The question here is at which pressure the mean nearest-neighbour distance of Sn3PbS4 (R-3m) reaches 2.846 Å, within 0.005 Å. It is answered with PBE calculations in VASP 6.6.1. Calculations for this entry are available only at 0, 1.5, 3, 4.5 and 6 GPa.

A first calculation at 0 GPa returns 2.934 Å.
So far the result is too high. It is known that pressure usually brings the atoms closer together, so 3 GPa is the natural next step, and it gives 2.884 Å.
The last step went the right way but not far enough, so the next run is at 4.5 GPa, further on, and gives 2.863 Å.
By a linear estimate from the last two runs, the target should lie near 5.7 GPa. Using the closest available setting, 6 GPa, gives 2.843 Å.
This result lies within the tolerance, and the search ends.